The search looks for the share of Cu replaced by Ag that brings the mean nearest-neighbour distance of CuPSe (Pnma) to 2.2871 Å within 0.0040 Å, using PBEsol calculations in VASP. Calculations can be run at 0, 25, 50, 75 and 100 % and at no other settings.

Run 1 at 25 %: 2.2524 Å.

The value is too low. With only one run the direction is unknown, so the next run probes 75 % and gives 2.2880 Å. The tolerance is met, which completes the search after two runs.